For ZnAl3GaCdO8 (R3m), the biaxial strain in the (0001) plane was sought at which the band gap equals 2.906 eV to within 0.004 eV, using SIESTA 5.4.2 with PBEsol. No settings other than -1.5, -0.75, 0, +0.75 and +1.5 % are accessible in the calculations.

An initial calculation at 0 % resulted in 2.892 eV.
As the result lies below the target and the trend is not yet known, a second point was calculated at +0.75 %, with the result 2.867 eV.
From a straight line through the last two points, the target is expected at approximately -0.42 %, so the nearest available setting, -0.75 %, was used next, giving 2.908 eV.
The required value of 2.906 eV is reproduced within the tolerance. No further settings were tried.